At what biaxial strain in the (0001) plane does the mean nearest-neighbour distance of TaNb3V2N6 (P3m1) reach 2.183 Å, within 0.001 Å? We answer this with r2SCAN calculations in VASP 6.6.1. Runs are limited to -0.75, 0, +0.75 and +1.5 %, and no intermediate settings are available.

We begin at 0 %, which gives 2.169 Å.

So far the value is too low. It is known that stretching a crystal usually moves its atoms apart. The search therefore moves to +0.75 %, which gives 2.176 Å.

A straight line through the last two runs reaches the target at about +1.50 %. The nearest available setting is +1.5 %, which gives 2.184 Å.

This lies within the tolerance, and the search is complete after three runs in total.